### Screening crystals that contain indium for a target band gap

The question is which of 12 crystals that contain indium has a band gap of 1.27 eV, within 0.05 eV. The band gap is calculated for one candidate at a time with LDA in FLEUR. All structures were relaxed with r2SCAN before these calculations were carried out.

The following table lists the mean atomic mass of the candidates, which is known beforehand.

\begin{tabular}{lrr}
\hline
candidate & structure & mean atomic mass (u) \\
\hline
InSe & I4/mcm & 96.9 \\
InN & zinc blende & 64.4 \\
InNiCu2 & P4/mmm & 75.2 \\
Sc4InN5 & I4/m & 36.5 \\
AlIn3Sb2As2 & C2 & 95.6 \\
Y2ScInN4 & Cmme & 49.2 \\
Sc6Al3GaIn2N12 & P-1 & 34.1 \\
Y3Sc2InN6 & P2/m & 46.3 \\
Sc3Al2InN6 & P-1 & 32.3 \\
Sc2AlIn3N6 & C2/m & 45.4 \\
AlInCu2O4 & P-3m1 & 41.6 \\
In2Cu2Au & P3m1 & 110.7 \\
\hline
\end{tabular}

Earlier results for crystals that contain indium indicate that those with a higher mean atomic mass mostly have a smaller band gap, and the choice was guided by this.

1. Starting with AlIn3Sb2As2, a value of 0.00 eV is found.
2. To bring the result up, AlInCu2O4 was tried, having a lower mean atomic mass of 41.6 u. It gives 0.75 eV.
3. This is too low, so a crystal with a lower mean atomic mass is taken next: Sc3Al2InN6, with a mean atomic mass of 32.3 u. It gives 1.33 eV.
4. A straight line through the last two results puts the target at a mean atomic mass of about 33.3 u. Of the remaining candidates, Sc6Al3GaIn2N12 comes nearest (34.1 u), and it gives 1.24 eV.

The search therefore stops here, since this is the crystal that was sought.